# Dependence of the lattice parameter b of Al8TeSe3O8 (C2/m) on pressure

This section determines the pressure for which the lattice parameter b of Al8TeSe3O8 (C2/m) is 9.94 Å within 0.01 Å. All runs use PBEsol in the unnamed plane-wave code. Runs are available at 0, 2.5, 5 and 7.5 GPa and at no intermediate or further settings.

Starting at 0 GPa, the calculated value is 10.12 Å. The result so far is too high. Since pressure usually shortens the lattice parameters, the next run used 2.5 GPa, which gave 10.06 Å. The straight line through the two most recent results crosses the target at about 7.5 GPa. At 7.5 GPa, the nearest setting available, the result is 9.94 Å. Since this is close enough to 9.94 Å, the search is complete.